The runs below seek the biaxial strain in the (010) plane at which Cu12SiGeSn2 (Fmm2) has a density of 8.565 g/cm³, within 0.003 g/cm³. All of them were carried out with MACE-MPA-0 in MACE. Calculations in this data set can be run only at -3, -2, -1 and 0 %, and no intermediate settings are available.

Starting at 0 %, the value obtained is 8.485 g/cm³. The value so far was too low, and since stretching a crystal usually lowers its density, the search moved to -1 %, which gave 8.531 g/cm³. According to a linear estimate based on the last two runs, the target is reached at about -1.7 %. The nearest available setting is -2 %, where the result is 8.560 g/cm³.

The last step went in the right direction but not far enough, so the next run is made further on, at -3 %, and gives 8.567 g/cm³. The result falls within the tolerance around the target 8.565 g/cm³, which ended the search after four runs. By interpolation between the calculated points, the value would be exactly 8.565 g/cm³ at about -2.71 %.